Share of Ge replaced by Sn required for a target lattice parameter c in SiGe3O8 (P2/m)

The question here is at which share of Ge replaced by Sn the lattice parameter c of SiGe3O8 (P2/m) reaches 9.200 Å, within 0.030 Å. Calculations with PBE in the unnamed plane-wave code are used to answer it. Runs are possible at 0, 33.3, 66.7 and 100 % and at no other setting.

Starting at 100 %, the calculation gives 9.401 Å. The starting setting sat at the edge of what is available, and the value it produced is too high. That leaves only settings on one side. Running 66.7 % next gives 9.201 Å. That is within the accepted range of the target, so the search finishes here.